Among 8 crystals of space group Pmm2, one with a minimum direct gap of 0.79 eV, within 0.10 eV, is sought. Candidates are calculated one at a time with r2SCANh in VASP. All structures used here had previously been relaxed with PBEsol. The candidates and their known mean atomic mass are these:

```
candidate   mean atomic mass (u)
ScCuTeS                     67.0
Al4As3P                     45.5
SrMgHfPbO6                  59.4
ScAgTeS                     78.1
LiScTeS                     52.9
ScAuTeS                    100.4
SrMgHfTiO6                  43.4
KLaHfTiO6                   50.0
```

In crystals of space group Pmm2, as earlier results show, the minimum direct gap mostly falls as the mean atomic mass rises, being smaller where the mean atomic mass is higher, and the choice follows this.

First, LiScTeS is calculated, giving 0.90 eV. Too high. Moving to a higher mean atomic mass, the next candidate is SrMgHfPbO6 (59.4 u), which gives 3.09 eV. Against expectation from the mean atomic mass, the result for SrMgHfPbO6 lies further from the target. Further candidates follow. Since the result lies above the target, the next candidate should have a higher mean atomic mass. The choice is ScAuTeS (100.4 u), giving 0.76 eV. The crystal sought is thus found, its value meeting the target of 0.79 eV within the tolerance.